AlGa2N3 (Cm): choice of biaxial strain in the (001) plane for a target band gap

This entry looks for the biaxial strain in the (001) plane at which AlGa2N3 (Cm) has a band gap of 2.39 eV, within 0.01 eV. The runs use PBEsol+D3 in SIESTA. All calculations start from structures that had been relaxed with PBE. The settings that can be computed are -0.75, 0, +0.75 and +1.5 %.

The first calculation is done at 0 %. It gives 2.46 eV. The value lies above the target. A second point is needed. At +1.5 %, the result is 2.27 eV. A straight line through the last two runs reaches the target at about +0.55 %. The nearest available setting is +0.75 %. It gives 2.39 eV. The search ends here, after three runs. The result is within the tolerance.